You want to know which of 12 single layers comes to an ionisation energy of 6.111 eV, give or take 0.100 eV. I work through them one at a time with HSEsol in VASP. Before these calculations, PBE+D3(BJ) serves to relax the crystal structures. Earlier calculations give the band gap for each candidate, listed below.

```
candidate  band gap (eV)
NiO2                2.85
CdHgCl4             3.96
WMoS4               2.39
TiS3                1.10
Sb2Se3              1.34
SnSe2               1.39
CuAgI2              2.97
GaTe                2.17
GaSe                2.88
BiSb3Te6            1.09
HfSeS               1.41
Sb2Te3              1.22
```

The choice follows a trend from earlier results for single layers: a larger band gap mostly comes with a higher ionisation energy.

1. Sb2Te3 goes first, at 5.196 eV.
2. Since the result lies below the target, I pick GaTe, whose band gap is larger at 2.17 eV. It gives 5.800 eV.
3. Going by a straight line through the last two results, the target lies near a band gap of 2.66 eV. The closest remaining candidate is NiO2, at 2.85 eV, which gives 9.790 eV.
4. From the last two results, a straight line gives about 2.22 eV for the band gap. I take WMoS4 (2.39 eV), the nearest candidate left, and get 6.269 eV.

After four runs, the search ends without a match. The results so far and the rule behind the search point to a crystal with a band gap between 2.17 eV and 2.39 eV, but none of the untried candidates lies in that range. The closest value comes from WMoS4, at 6.269 eV.